Finding the pressure that gives YTlAu2 (Heusler) its wanted Fermi velocity

For YTlAu2 (Heusler), we search for the pressure that brings the Fermi velocity to 8.87 ×10⁵ m/s, within 0.01 ×10⁵ m/s. Each run uses PBEsol in VASP. Only the settings 0, 0.5, 1 and 1.5 GPa are available for a run, and the search stays within them.

We start at 0 GPa and obtain 8.74 ×10⁵ m/s. The search starts at the end of the available range, but the value there is too low. As a result, every remaining candidate lies on one side, and 1 GPa comes next. It yields 8.83 ×10⁵ m/s. A straight line through the last two runs reaches the target at about 1.44 GPa. The nearest available setting is 1.5 GPa, and it gives 8.87 ×10⁵ m/s. The search ends here, since the result matches 8.87 ×10⁵ m/s within the tolerance.